### Finding a target maximum zone-centre phonon frequency without LO shift among crystals of space group Immm that contain oxygen

The task: find, among 12 crystals of space group Immm that contain oxygen, a crystal whose maximum zone-centre phonon frequency without LO shift equals 769.1 cm⁻¹ to within 10.0 cm⁻¹. PBEsol calculations in the unnamed plane-wave code handle one candidate at a time.

From earlier calculations we already know the bulk modulus of every candidate. The table collects these values.

```
candidate,bulk modulus (GPa)
Ir3WO8,288.30
SrY2CoO5,145.90
SrZn2O3,130.51
Y2TaAs3O,109.05
La2TaN3O,191.11
TiIr2WO8,274.66
Sr2MnO3,101.15
Sr3Fe2O5,103.04
Hf2SiSnO8,221.03
Hf2GeSnO8,211.89
Mg4ZnO5,162.94
Y2TaP3O,119.12
```

For crystals of space group Immm that contain oxygen, earlier results link a higher bulk modulus mostly to a higher maximum zone-centre phonon frequency without LO shift. We pick candidates with this in mind.

First we compute Mg4ZnO5 and find a maximum zone-centre phonon frequency without LO shift of 604.6 cm⁻¹. Since the value is too low, we choose TiIr2WO8, with a higher bulk modulus of 274.66 GPa, and obtain 744.9 cm⁻¹. The result falls short of the target. Next comes Ir3WO8, whose bulk modulus is higher at 288.30 GPa, and it yields 774.9 cm⁻¹. That matches the target 769.1 cm⁻¹ within the tolerance, and the search stops at this crystal after three runs.